A value of the biaxial strain in its plane is sought for which CuTe (single layer) has a work function of 4.490 eV, within 0.007 eV. The work function is calculated with PBEsol using VASP. Calculations are available only at the settings 0, +0.5, +1 and +1.5 %.

A first calculation is made at +0.5 %, with the result 4.446 eV. Too low a value is obtained, and with one run alone the direction cannot be judged. A second run at +1 % gives 4.491 eV. With this result inside the tolerance, the search is complete after two runs. From interpolation between the runs, about +0.989 % is estimated for exactly 4.490 eV.